Among 13 crystals of three elements, a crystal with an exciton binding energy of 2.1 eV, within 0.1 eV, was sought by calculating the exciton binding energy of one candidate after another with G0W0+BSE in VASP. The atomic positions and cell shapes had been optimized beforehand with HSE06. For each candidate, the refractive index at 589 nm with excitons had already been calculated. These values are as follows.

| candidate | refractive index at 589 nm, with excitons |
|---|---|
| HfSiO4 (F-43m) | 1.493 |
| SiGeO4 (F-43m) | 1.430 |
| BaZrO3 (cubic perovskite) | 2.111 |
| Zr3TiO8 (I-42m) | 2.310 |
| TiSiO4 (F-43m) | 1.538 |
| TiSi3O8 (P3m1) | 1.538 |
| KNbO3 (P4mm) | 2.413 |
| TiSiO4 (P6_3mc) | 1.603 |
| NaTaO3 (R3c) | 2.353 |
| Rb2PtCl6 (Fm-3m) | 1.797 |
| SiC2N4 (Pn-3m) | 1.646 |
| LiNbO3 (R3c) | 2.272 |
| ScBN2 (R3m) | 2.768 |

The choice was guided by earlier results for crystals of three elements, in which a higher refractive index at 589 nm with excitons usually accompanied a smaller exciton binding energy. The first candidate is LiNbO3, whose exciton binding energy comes out as 0.7 eV. The value being too low, the search turns to TiSiO4 (P6_3mc), which has a lower refractive index at 589 nm with excitons (1.603). Its calculated value is 2.1 eV. Its result meets the target of 2.1 eV within the tolerance, which identifies it as the crystal sought.